## Adjustment of the maximum zone-centre phonon frequency without LO shift of Al2AsP (Pmn2_1) by variation of the biaxial strain in the (001) plane

The maximum zone-centre phonon frequency without LO shift of Al2AsP (Pmn2_1) is to be brought to 408.52 cm⁻¹, within 0.80 cm⁻¹, by choice of the biaxial strain in the (001) plane. Runs at several settings are calculated with PBEsol in VASP. Runs may be carried out at -0.8, 0, +0.8 and +1.6 %, and at no other settings.

A first run at 0 % gives 417.61 cm⁻¹. The result is too high, and the direction cannot be told from a single run. At +0.8 %, 412.80 cm⁻¹ is then found.

The linear estimate from the last two runs is about +1.51 %. At +1.6 %, the closest setting available, 408.43 cm⁻¹ is obtained. With this, the target of 408.52 cm⁻¹ is met within the tolerance, and the search is ended.